## Finding the biaxial strain in the (001) plane that gives PbTiO3 (P4mm) a set minimum direct gap

The task: find the biaxial strain in the (001) plane that gives PbTiO3 (P4mm) a minimum direct gap of 2.674 eV, within 0.020 eV. We calculate with mBJ in VASP. PBEsol provides the relaxed structures. The calculations here start from them. We restrict the search to the settings we can compute, which are 0, +1, +2 and +3 %.

We start at 0 %. The result is 2.894 eV. The first run used a setting at one end of the range and gave a value that is too high. Only settings on one side remain. The next run therefore uses +1 %, which gives 2.669 eV. This meets the target of 2.674 eV. The search ends.